We searched 11 crystals that contain cerium for a formation energy of -0.7742 eV/atom (within 0.1000 eV/atom). The formation energy of each candidate was computed in turn with SevenNet-l3i5 in SevenNet.

For reference, the table below lists the volume per atom of each candidate, taken from earlier calculations.

```
candidate              volume per atom (Å³)
CeCuSn (P6_3mc)                      23.180
CeSiO4 (I4_1/amd)                    13.023
Ce4Fe2IrRuSi4 (I-42m)                19.179
CeSnO4 (I4_1/amd)                    15.473
CeZr3O8 (Pm-3m)                      11.906
Ce2AsN (P3m1)                        24.939
Th2CeO6 (Immm)                       14.408
CeAl2Ir2 (I4/mmm)                    18.419
Ce2LuYO6 (P3m1)                      14.453
Ce2AuO4 (I4/mmm)                     14.723
Ce2ZrO6 (P-3m1)                      12.839
```

Earlier results for crystals that contain cerium show that those with a larger volume per atom mostly have a higher formation energy, and we use this to guide the choice among them. The search starts with CeCuSn, which gives -0.4692 eV/atom. Since the value is too high, the next candidate should have a smaller volume per atom. We chose Ce4Fe2IrRuSi4, with 19.179 Å³, and found -0.7056 eV/atom. This is close enough to -0.7742 eV/atom to satisfy the tolerance, and we take this crystal as the result.